I looked for the pressure at which the mean nearest-neighbour distance of Si7Sn (R3) comes to 2.363 Å, within 0.002 Å, using PBEsol in VASP 6.6.1. We can only run the calculations at 0, 1.5, 3, 4.5 and 6 GPa.

I started at 0 GPa, which gives 2.380 Å. The value so far is too high. Since pressure usually brings the atoms closer together, the next run was 3 GPa, which gave 2.362 Å. The result is within the tolerance. The search is finished after two runs. Interpolated between the runs, the value 2.363 Å falls at about 2.83 GPa.